**Finding the pressure that gives ZrTi4Nb3N8 (R3m) a chosen volume per atom**

The goal here is to find the pressure at which ZrTi4Nb3N8 (R3m) has a volume per atom of 9.961 Å³, within 0.030 Å³. We answer this with r2SCAN, using the unnamed plane-wave code. The runs can only be made at the following settings: 0, 5, 10 and 20 GPa.

We start at 20 GPa. This gives 9.677 Å³. We know that pressure lowers the volume per atom. With the current value too low, this points to 5 GPa as the next setting, which gives 10.102 Å³. From the last two runs, a linear estimate gives about 10.0 GPa. The run at 10 GPa, the nearest setting available, yields 9.950 Å³. This meets the tolerance, and the search finishes.